# Screening crystals of space group P-3m1 for a given maximum zone-centre phonon frequency without LO shift

Using Quantum ESPRESSO with PBEsol, the maximum zone-centre phonon frequency without LO shift is calculated for candidates from 11 crystals of space group P-3m1, one at a time, until one reaches 583 cm⁻¹ within 10 cm⁻¹.

The candidates and their mean nearest-neighbour distance, as obtained in earlier calculations, are tabulated below.

```
candidate  mean nearest-neighbour distance (Å)
YAl2Si2                                 2.5795
SrZn2N2                                 2.2145
MgZn2O3                                 2.1174
AlGaCu2O4                               1.8728
BaCa2S3                                 2.8987
CaAl2Si2                                2.5986
ZrMoN2                                  2.2049
ScInN2                                  2.2681
ScAl3O6                                 1.8935
BaAl2C2                                 2.2689
Y3Sc2InN6                               2.3284
```

For crystals of space group P-3m1, previous results indicate that the maximum zone-centre phonon frequency without LO shift is mostly lower where the mean nearest-neighbour distance is larger, and the search makes use of this.

First to be calculated is CaAl2Si2, with a maximum zone-centre phonon frequency without LO shift of 380 cm⁻¹.

The value falls short of the target, so the next candidate should have a smaller mean nearest-neighbour distance. ZrMoN2, at 2.2049 Å, gives 573 cm⁻¹.

That matches the target of 583 cm⁻¹ to within tolerance, so this crystal is the one sought, found after two runs.